For GaIn2As2N (P3m1) we ask which pressure gives a mean nearest-neighbour distance of 2.3787 Å within 0.0030 Å. The answer comes from a series of PBE calculations carried out in VASP 6.6.1. Our choice is restricted to 0, 1.5, 3, 4.5 and 6 GPa, because these are the only settings at which a run can be done.

Our first calculation is at 4.5 GPa. It gives 2.3528 Å. The value so far is too low. Since pressure usually brings the atoms closer together, the next run uses 3 GPa, which gives 2.3656 Å. From the last two runs, a straight line suggests 1.5 GPa. We take the nearest available setting, 1.5 GPa, and obtain 2.3798 Å. This matches the target of 2.3787 Å within the tolerance, so the search stops after three runs.